Runs with PBEsol in VASP determine at which biaxial strain in the (0001) plane the lattice thermal conductivity at 300 K of LiCoO2 (R-3m) comes to 24.69 W/(m K), within 0.50 W/(m K). Only the settings -1.5, -0.75, 0, +0.75 and +1.5 % are accessible to the calculations.

At 0 %, the first run yields 29.13 W/(m K).
Since the value is too high and one point gives no direction, +1.5 % is tried next, giving 23.69 W/(m K).
The target lies between the results at 0 % and +1.5 %, so +0.75 % is tried next. It gives 26.17 W/(m K).
With the target of 24.69 W/(m K) falling between the results for the neighbouring settings +0.75 % and +1.5 %, and neither within tolerance, the search ends without a match. The best available setting is +1.5 %, giving 23.69 W/(m K). The target would be reached at about +1.20 % on a straight line between the two.